## Search of crystals of three elements for a wanted formation energy

It was to be found which of 11 crystals of three elements reaches a formation energy of -1.2841 eV/atom, within 0.0500 eV/atom. For this, the candidates were calculated one at a time with AM05, using SIESTA.

Listed below is the mean nearest-neighbour distance of each candidate, taken from earlier calculations.

```
candidate,structure,mean nearest-neighbour distance (Å)
GaInN2,P3m1,2.005
Ta3AlRu2,P4/mmm,2.732
TaAsO,P2_1/c,2.205
Li8SeS3,Pm-3m,2.504
CaAl2Ge2,P-3m1,2.637
Mg3ZnS4,P4/mmm,2.558
Ba3LiN,P6_3/mmc,2.950
InAgBi2,Immm,2.973
MgV2O6,C2/m,1.741
In4Sb3P,P-43m,2.706
Al3GaTe4,I-42m,2.816
```

The candidates were chosen with the help of earlier results for crystals of three elements, in which a larger mean nearest-neighbour distance mostly goes together with a higher formation energy.

1. The first calculation was done for InAgBi2 and gave a formation energy of 0.1196 eV/atom.
2. To bring the result down, TaAsO was taken next, as its mean nearest-neighbour distance of 2.205 Å is smaller. It gave -1.2497 eV/atom.

The target of -1.2841 eV/atom is met within the tolerance, so this crystal is the one that was sought.